This section looks at the density of GaInBi2 (R3m). We look for the biaxial strain in the (0001) plane where it equals 7.576 g/cm³, within 0.020 g/cm³. All runs use LDA in VASP. Only the following settings are possible for the runs: -1.6, -0.8, 0, +0.8 and +1.6 %.

At 0 %, the first run gives 7.409 g/cm³. The value so far is too low. We know that stretching a crystal usually lowers its density. So the next run used -0.8 %. It gave 7.485 g/cm³.

We draw a straight line through the last two results. It meets the target at about -1.76 %. So we run at -1.6 %, the closest available setting, and get 7.563 g/cm³. This is within the tolerance of the target, so the search ends.